### Volume per atom of ScAlIn2N4 (Pm) as a function of biaxial strain in the (100) plane

At which biaxial strain in the (100) plane does the volume per atom of ScAlIn2N4 (Pm) reach 14.4 Å³, within 0.1 Å³? Calculations with PET-OMAD-S in UPET answer this. The available settings are limited to 0, +1, +2 and +3 %.

Starting at 0 % gives a value of 13.8 Å³. It is known that stretching a crystal usually gives it more volume. The value so far being too low, +2 % was chosen next and gave 14.2 Å³. A linear estimate points to roughly +3.0 %, so the next run is at the nearest setting, +3 %. It gives 14.4 Å³. The target of 14.4 Å³ is met within the tolerance, and the search is complete.